Calculations with GFN1-xTB in tblite are carried out at several values of the biaxial strain in the (001) plane until the mean nearest-neighbour distance of Si5GeN8 (Pm) lies within 0.0010 Å of 1.7742 Å. The settings open to calculation are restricted to -4.5, -3, -1.5 and 0 %.

The search begins at -1.5 %, which gives 1.7670 Å. It is known that stretching a crystal usually moves its atoms apart. With the current value too low, the appropriate next setting is therefore 0 %, giving 1.7739 Å. This falls within the tolerance of the target, so the search ends.